Using VASP 6.6.1 with PBE, we search for the strain along [0001] under uniaxial stress that brings the volume per atom of Al2PN (R3m) to 15.161 Å³ within 0.009 Å³. Only the settings -2.25, -1.5, -0.75 and 0 % are admissible for the calculations.

Starting from 0 %, the calculation gives 15.284 Å³. The value obtained so far is too high. It is known that stretching a crystal usually gives it more volume, so the search moves to -0.75 % and obtains 15.220 Å³. Linear estimation from the two latest runs gives about -1.44 %. The nearest available setting is -1.5 %, which returns 15.158 Å³. This lies within the tolerance, and the search ends after three runs.